## Finding the biaxial strain in the (001) plane at which In2Si2O7 (C2/m) reaches a chosen in-plane stress

For In2Si2O7 (C2/m), the question is what biaxial strain in the (001) plane gives an in-plane stress of 3.23 GPa, within 0.40 GPa. Runs at different settings were calculated in UPET 0.3.1 with PET-MAD-S 1.6. Only a fixed set of settings is available for the runs, namely -2, -1, +1 and +2 %.

A first run is made at −2 %, and it gives −4.52 GPa. The current result is too low. From physics it is known that more stretching needs more tensile stress. Following this, the next run used +1 % and gave 2.15 GPa. Since the last step was in the right direction but too small, the next run is made at +2 %. The value there is 4.18 GPa. The target of 3.23 GPa lies between the results for +1 % and +2 %, which are neighbouring settings, but neither result is within the tolerance. The closest is +2 %, with 4.18 GPa. A straight line between the two results reaches the target at about +1.5 %.